Using SevenNet-l3i5 in SevenNet, the formation energy is calculated for candidates from a set of 10 crystals of space group Cm that contain sulfur, one after another, until one reaches −0.7626 eV/atom within 0.0400 eV/atom. Earlier calculations give the mean nearest-neighbour distance of each candidate, as listed in the following table.

```
candidate,mean nearest-neighbour distance (Å)
Zn2SeS,2.398
Hg4TeSeS2,2.647
Zn4TeSeS2,2.428
BaAg2GeSeS3,2.477
Cd6TeSe2S3,2.628
Sc2GaInS6,2.414
Mg3ZnS4,2.414
Ge2TeS,2.568
Zn4Te2SeS,2.483
Cd4TeSeS2,2.628
```

Earlier results for crystals of space group Cm that contain sulfur indicate that the mean nearest-neighbour distance and the formation energy mostly rise together. Candidates with a larger mean nearest-neighbour distance are therefore expected to have a higher formation energy. The first calculation is made for Ge2TeS and yields −0.1482 eV/atom. This is too high, so the next candidate should have a smaller mean nearest-neighbour distance: Zn2SeS, with 2.398 Å. It gives −0.7495 eV/atom. That result is within the tolerance, so this is the crystal that was sought.